Calculations with PBE+D3(BJ), run in VASP 6.6.1, were used to find the biaxial strain in the (0001) plane that brings the in-plane stress of BiSb3Te5Se (R3m) to -1.097 GPa, allowing a deviation of 0.200 GPa. For this question the available runs cover -2, -1, +1 and +2 % only.

The opening run is made at -2 % and comes out at -1.542 GPa. The value so far is too low, and since more stretching needs more tensile stress, the next setting to try is -1 %, which gives -0.746 GPa. No available setting reaches the target of -1.097 GPa within the tolerance. It falls between the results of the neighbours -2 % and -1 %, of which -1 %, with -0.746 GPa, is the closer. Joining the two results with a straight line puts the target at approximately -1.4 %.